Which of 11 crystals of space group Pmn2_1 that contain phosphorus has a formation energy of -0.675 eV/atom, within 0.030 eV/atom? Runs with PBEsol in SIESTA 5.4.2 test one candidate at a time. The table gives the known mean atomic mass of each candidate.

| candidate | mean atomic mass (u) |
|---|---|
| Ga2InSbAsP | 80 |
| Mn2CoNiP2 | 48 |
| Li3PS4 | 23 |
| Mn2PtRuP2 | 78 |
| Nb2AsP | 73 |
| Fe3NiP2 | 48 |
| Ag3PS4 | 60 |
| Au3PS4 | 94 |
| RuAsP | 69 |
| Ga2AsP | 61 |
| Cu3PS4 | 44 |

Guide for the search: in earlier results for crystals of space group Pmn2_1 that contain phosphorus, the formation energy is mostly higher where the mean atomic mass is higher. Au3PS4 is calculated first. The formation energy is 0.017 eV/atom. This is too high. The next choice is Mn2CoNiP2, whose mean atomic mass is lower, at 48 u. It gives -0.677 eV/atom. This is the crystal we were looking for. No further candidate is needed.